Adjustment of the volume per atom of Al4C3 (R-3m) by variation of biaxial strain in the (0001) plane

The target is a volume per atom of 11.98 Å³ ± 0.04 Å³ for Al4C3 (R-3m). The biaxial strain in the (0001) plane is varied, and each setting is evaluated with SCAN in VASP. Only the settings -1.5, 0, +1.5 and +3 % can be used for the runs.

An initial calculation at 0 % resulted in 11.37 Å³. Because stretching a crystal usually gives it more volume, a result that is too low indicates on which side the next setting lies. +3 % was therefore run, giving 11.96 Å³. With this result inside the tolerance, the search was concluded after two runs.